### Search over biaxial strain in the (100) plane for the density of BaSrO4 (Cmmm)

At which biaxial strain in the (100) plane does BaSrO4 (Cmmm) have a density of 5.205 g/cm³? Tolerance 0.008 g/cm³. Runs use r2SCAN+D4 in the unnamed plane-wave code. The available settings are -1, -0.5, 0, +0.5 and +1 %. Nothing in between can be run.

First run at 0 %: 5.246 g/cm³.

So far the value is too high. We know that stretching a crystal usually lowers its density. That points to +0.5 %, which gives 5.207 g/cm³. 5.207 g/cm³ at +0.5 %. Close enough to 5.205 g/cm³. Search finished after two runs.